The question for CaO (rock salt) is which strain along [111] under uniaxial stress gives a lattice thermal conductivity at 300 K of 27.1 W/(m K) within 0.2 W/(m K). Runs with PET-MAD-S 1.6+D3(BJ) in UPET settle it. We can run the calculation at -1.6, -0.8, 0, +0.8 and +1.6 %, but not at any other setting.

We start at 0 % and obtain 30.8 W/(m K). The first value is too high, and one point gives no direction. The run at −1.6 % returns 31.7 W/(m K). Reversing direction, the run at +1.6 % returns 27.2 W/(m K). The result is close enough to 27.1 W/(m K), and no further runs are needed.

All runs so far are collected below in the order they were carried out.

| strain (%) | lattice thermal conductivity at 300 K (W/(m K)) |
|---|---|
| 0 | 30.8 |
| −1.6 | 31.7 |
| 1.6 | 27.2 |